This part of the data set asks which of 9 point defects in crystals that contain oxygen has a change in volume per atom of 4.352 %, within 0.200 %. The change in volume per atom is calculated for one candidate at a time with PET-OMat-S in UPET. Listed below is the distance to the site's neighbours for each candidate, known from calculations carried out earlier.

| candidate | crystal structure | defect | mean distance to neighbours (Å) |
|---|---|---|---|
| ScInO3 | P6_3/mmc | Sn-doped, cell of 30 atoms | 2.186 |
| Cu2O | Pn-3m | Mn-doped, cell of 24 atoms | 1.968 |
| BiVO4 | I4_1/a | Nb-doped, cell of 24 atoms | 1.891 |
| BaTiO3 | cubic perovskite | Zr-doped, cell of 40 atoms | 2.100 |
| YNbO4 | C2/c | 3.12% N | 1.909 |
| Ba2TiNbO6 | P4/mmm | Sb-doped, cell of 40 atoms | 2.240 |
| BaSr2MgGe2O8 | P-3m1 | N-doped, cell of 28 atoms | 1.789 |
| SrRuO3 | Imma | 8.33% Cl | 2.332 |
| Ba2HfTiO6 | Amm2 | Zr-doped, cell of 40 atoms | 2.090 |

Within point defects in crystals that contain oxygen, previous results show a link between the two properties: a larger distance to the site's neighbours mostly means a larger change in volume per atom. The next candidate is chosen with this in mind.

1. The search starts with Nb-doped BiVO4, whose change in volume per atom turns out to be 1.695 %.
2. The last result is too low, so a crystal with a larger distance to the site's neighbours is next: Zr-doped BaTiO3, whose distance to the site's neighbours is 2.100 Å. It gives 1.970 %.
3. Too low, so the next choice is SrRuO3 with 8.33% Cl, whose distance to the site's neighbours is larger (2.332 Å). The result is 6.088 %.
4. A linear estimate from the last two results places the target near a distance to the site's neighbours of 2.234 Å. The closest remaining candidate is Sb-doped Ba2TiNbO6, at 2.240 Å. It gives 4.361 %.

The search stops here, since this crystal is the one that was looked for.